Searching crystals of space group F-43m for a wanted minimum direct gap

The task is to find a crystal with a minimum direct gap of 5.158 eV among 12 crystals of space group F-43m. A result within 0.100 eV counts. We run HSE06@PBE in GPAW, one candidate at a time. The structures used here were not relaxed with the same method. They had been relaxed with PBEsol first.

The table below lists the mean atomic mass of each candidate. These values are already known.

<table>
<tr><th>candidate</th><th>mean atomic mass (u)</th></tr>
<tr><td>BaSrMgTeO6</td><td>47.3</td></tr>
<tr><td>KBaHfNbO6</td><td>54.4</td></tr>
<tr><td>BaSrHfSnO6</td><td>61.8</td></tr>
<tr><td>ZnSO4</td><td>26.9</td></tr>
<tr><td>BaLaPbPO6</td><td>61.0</td></tr>
<tr><td>InAlSb2</td><td>96.3</td></tr>
<tr><td>KNaGeF6</td><td>27.6</td></tr>
<tr><td>ZnGa4CdO8</td><td>41.8</td></tr>
<tr><td>CsRbPtCl6</td><td>69.6</td></tr>
<tr><td>SrSeO4</td><td>38.4</td></tr>
<tr><td>BaNaZrBiO6</td><td>55.7</td></tr>
<tr><td>KBaNbSnO6</td><td>48.4</td></tr>
</table>

We can use a trend seen in crystals of space group F-43m. Those with a higher mean atomic mass mostly have a smaller minimum direct gap.

Our first calculation is for KBaHfNbO6. It gives 4.316 eV. With the result below the target, the search moved to KBaNbSnO6, whose mean atomic mass is lower at 48.4 u, and obtained 5.180 eV. So this is the crystal that matches the target of 5.158 eV. The search ends.